Finding the biaxial strain in the (110) plane that gives ZrVIrSi2 (I-4m2) the wanted density

The question was at which biaxial strain in the (110) plane the density of ZrVIrSi2 (I-4m2) comes to 8.421 g/cm³, within 0.020 g/cm³. I answered it by calculations with SevenNet-0 in SevenNet. Please keep in mind that the runs are restricted to -2, -1, 0, +1 and +2 %.

The starting point was +1 %, where the result was 8.267 g/cm³.

With the result too low, I relied on the fact that stretching a crystal usually lowers its density. That points towards −1 %, which gave 8.423 g/cm³. With this result the target is met within the tolerance, after two runs.